# Finding a crystal with a chosen minimum direct gap among crystals that contain phosphorus

Which of 12 crystals that contain phosphorus has a minimum direct gap of 4.225 eV, within 0.080 eV? The minimum direct gap is calculated with mBJ in VASP, one candidate at a time. The structures used were those relaxed previously with r2SCAN, a separate method. Known values of the mean atomic mass for the candidates are as follows.

```
candidate          mean atomic mass (u)
In3SbAsP (Cm)                        95
Al8Sb6AsP (Amm2)                     66
KCdP (P4/nmm)                        61
AlP (zinc blende)                    29
B3As2P (Imm2)                        36
GaInP2 (P3m1)                        62
In4As3P (I-42m)                      89
Ga3SbAsP (Cm)                        73
Al3SbAsP (P3m1)                      51
Al3As2P (Cmc2_1)                     44
Sr2ZnP2 (I4/mmm)                     61
GaAlP2 (Cm)                          40
```

For crystals that contain phosphorus, previous results indicate that the minimum direct gap is mostly smaller where the mean atomic mass is higher. Candidates are chosen accordingly. The search begins with GaInP2. Its minimum direct gap is calculated as 1.600 eV. The value lies below the target. The next candidate has a lower mean atomic mass: AlP, at 29 u, which gives 4.177 eV. This crystal fulfils the requirement. No further candidates are examined.